# Fe3O4 (Fd-3m): the biaxial strain in the (110) plane at which a target strain normal to the plane is reached

The question is at which biaxial strain in the (110) plane the strain normal to the plane of Fe3O4 (Fd-3m) reaches 1.3 %, within 0.2 %. It is answered by PBEsol calculations in VASP 6.6.1. The runs are restricted to -1.6, -0.8, +0.8 and +1.6 %.

First, +1.6 % is tried. This gives -2.1 %. It is known that a crystal that is stretched in a plane usually gets thinner across it. With the current value too low, the search was therefore moved to -0.8 %, which gave 1.2 %. The target of 1.3 % is reached within the tolerance. No further settings were tried.